### On the share of Ge replaced by Se required for a given lattice parameter a of GeO2 (rutile)

The question considered here is which share of Ge replaced by Se gives GeO2 (rutile) a lattice parameter a of 4.3964 Å, to within 0.0040 Å. It is answered with HISS calculations carried out in the unnamed plane-wave code. The set of settings at which calculations were possible is limited to 0, 6.25, 12.5 and 25 %.

Calculated at 12.5 %, the value is 4.4153 Å. Being too high, the first value calls for a second run, since the appropriate direction cannot be inferred from one result. At 0 %, the value is 4.3752 Å. Drawing a straight line through the two most recent results suggests about 6.6 %. The run is therefore made at 6.25 %, the nearest available setting, and yields 4.3937 Å. Since this agrees with the target of 4.3964 Å to within the tolerance, the search concludes after three runs.